**Crystals that contain arsenic: a search by density of states near the Fermi level**

Here we have 11 crystals that contain arsenic, and we look for one with a density of states near the Fermi level of 0.16 states/eV per atom, within 0.03 states/eV per atom. The density of states near the Fermi level is calculated for one candidate at a time with AM05 in SIESTA. Keep in mind that the structures were first relaxed with PBEsol, and only then were the values calculated with another method. For every candidate, the mean atomic mass is known in advance:

```
candidate     structure  mean atomic mass (u)
Cd4CuAs3          P-6m2                 92.24
GaSbAsN            Pmm2                 70.10
Zn4CuAs3          P-6m2                 68.73
CuHg4As3          P-6m2                136.33
Ni3As          P6_3/mmc                 62.75
MnAs               Pnma                 64.93
GaInAsN            Pmm2                 68.37
FeAs          NiAs type                 65.38
FeAs        zinc blende                 65.38
Ga2InSb2As         P3m1                 95.45
FeAs           P6_3/mmc                 65.38
```

Earlier results for crystals that contain arsenic show that those with a higher mean atomic mass mostly have a lower density of states near the Fermi level. We use this to guide our choice. For Ni3As, the first one we try, the density of states near the Fermi level is 0.93 states/eV per atom. That is too high, so next we try a crystal with a higher mean atomic mass: Cd4CuAs3, whose mean atomic mass is 92.24 u. It gives 0.29 states/eV per atom. A straight line through the last two results puts the target at a mean atomic mass of about 98.23 u. Of the crystals left, Ga2InSb2As comes nearest, with 95.45 u, and it gives 0.07 states/eV per atom. Here the search comes to an end without a hit. To see why, look at the range: based on what we have computed and the rule behind the search, the mean atomic mass should sit between 92.24 u and 95.45 u. Every candidate still left lies outside it. Of the crystals we did compute, Ga2InSb2As came closest, with 0.07 states/eV per atom.